## Finding the biaxial strain in the (001) plane that gives SiGeO4 (P2_1) a chosen effective hole mass

Calculations with PBEsol, run in CP2K, can tell us at which biaxial strain in the (001) plane the effective hole mass of SiGeO4 (P2_1) comes to 2.43 mₑ, within a tolerance of 0.01 mₑ. The crystal structures used here had been relaxed beforehand with a different method, LDA. It helps to keep in mind that the calculations cover just 0, +1, +2 and +3 %, and nothing beyond these settings.

The search opens at 0 %, with a result of 2.37 mₑ.
The first run already used a setting at one end of the available range, and its result came out too low. That leaves only settings on one side to try, so the next run uses +2 %. It gives 2.48 mₑ.
A linear estimate from the last two runs puts the target near +1.1 %. The nearest setting we can use is +1 %, and it yields 2.43 mₑ.
The target of 2.43 mₑ has now been reached closely enough, and the search finishes after three runs.